Using PBEsol in VASP, I search for the pressure at which the volume per atom of Hg2Pb2SeS3 (P3m1) equals 27.839 Å³, within 0.100 Å³. The settings at which I am able to carry out runs are 0, 1.5, 3 and 4.5 GPa.

The first run, at 0 GPa, gives 30.492 Å³. My result is too high at this point. Since pressure lowers the volume per atom, the next setting should be 1.5 GPa. It gives 29.468 Å³. From the last two runs, a straight line suggests about 3.9 GPa. I take 4.5 GPa, the nearest available setting, which gives 27.770 Å³. The result is close enough to the target, so I end the search after three runs.